## Effect of biaxial strain in the (0001) plane on the strain normal to the plane of C (P6_3/mmc)

Sought here is the biaxial strain in the (0001) plane at which C (P6_3/mmc) attains a strain normal to the plane of 0.09 %, within 0.02 %, as calculated with LDA in GPAW 26.7.0. Only the following settings are available for the runs: -1, -0.5, +0.5 and +1 %.

At −1 %, the first run gives −0.20 %.

Because the opening run already used the outermost setting and came out too low, the search could move in one direction only. The next run used +0.5 %, with the result 0.10 %. That is close enough to 0.09 %, so the search stops after two runs.